### Matching a target Young's modulus within crystals of space group Pm that contain germanium

The aim is to identify, among 12 crystals of space group Pm that contain germanium, a crystal with a Young's modulus of 157 GPa within 6 GPa, calculating the Young's modulus of one candidate after another with MACE-MPA-0 in MACE 0.3.16. For each candidate the formation energy is already known from earlier calculations, and these values are collected in the following table.

| candidate | formation energy (eV/atom) |
|---|---|
| NiPdIr2Si3Ge | -0.521 |
| Ni3Pt3Si2Ge | -0.515 |
| Ge2BiSb3Te8 | -0.032 |
| Ni4Pt4Si5Ge3 | -0.514 |
| TiNi2PdGe4 | -0.304 |
| ZrHfSiGe | -0.802 |
| CoPd5Si2Ge | -0.580 |
| Nb2W2Si7Ge | -0.385 |
| SiGePb2O8 | -1.498 |
| Ti2V2Si3Ge | -0.550 |
| HfCoSiGe | -0.381 |
| ZrTa2NbSi3Ge | -0.363 |

Earlier results for crystals of space group Pm that contain germanium point to a tendency for the Young's modulus to be lower when the formation energy is higher, and the search makes use of this. The search opens with ZrHfSiGe, for which the result is 227 GPa. To bring the result down, a crystal with a higher formation energy is needed, and Ni3Pt3Si2Ge, with a formation energy of -0.515 eV/atom, gives 116 GPa. A straight line through the last two results puts the target at a formation energy of about -0.621 eV/atom. Of the candidates left, CoPd5Si2Ge comes nearest, at -0.580 eV/atom, and gives 146 GPa. After three runs, the closest result remains that of CoPd5Si2Ge, at 146 GPa. The search rule and the values obtained so far indicate that the wanted crystal has a formation energy between -0.802 eV/atom and -0.580 eV/atom, and as no untried candidate lies in that range, the search ends without a match.